Which of the crystals with the spinel structure that contain oxygen meets the maximum atomic spin moment requirement

We calculate the maximum atomic spin moment of 9 crystals with the spinel structure that contain oxygen one by one with PBE+U in VASP 6.6.1 until one lands within 0.20 μB of 1.54 μB. The table below lists the volume per atom of each candidate from earlier calculations.

\begin{tabular}{lr}
\hline
candidate & volume per atom (Å³) \\
\hline
MnAl2O4 & 10.21 \\
ZnCo2O4 & 9.68 \\
Ni2CuO4 & 10.15 \\
CdCo2O4 & 10.74 \\
GaNi2O4 & 10.31 \\
Cr2AuO4 & 12.02 \\
MnTl2O4 & 15.07 \\
MnIn2O4 & 13.78 \\
MnGa2O4 & 11.29 \\
\hline
\end{tabular}

Within crystals with the spinel structure that contain oxygen, a larger volume per atom mostly means a larger maximum atomic spin moment, as earlier results show. This trend steers the selection. The search begins with MnAl2O4. Its maximum atomic spin moment comes out at 4.57 μB. To bring the value down, we pick a crystal with a smaller volume per atom, ZnCo2O4 at 9.68 Å³. It gives 0.00 μB. The straight line through the two latest results hits the target near a volume per atom of 9.86 Å³. Ni2CuO4, at 10.15 Å³, is the nearest remaining choice and returns 1.47 μB. This crystal fits the target of 1.54 μB, and the search stops here.